The volume per atom of SnBiPS6 (R3) as a function of the biaxial strain in the (0001) plane

The aim of this part is to find the biaxial strain in the (0001) plane at which the volume per atom of SnBiPS6 (R3) reaches 21.60 Å³, to within 0.04 Å³, using r2SCAN+D3(BJ) calculations in VASP 6.6.1. Only the settings -1.5, 0, +1.5 and +3 % were available for the runs.

At 0 %, the first calculation gives 21.81 Å³.

Physics gives a clear hint here: stretching a crystal usually gives it more volume. With the value too high, the next setting to try was -1.5 %, and it produced 21.59 Å³. As this falls within the allowed deviation from 21.60 Å³, the search stopped here, having taken two runs in total.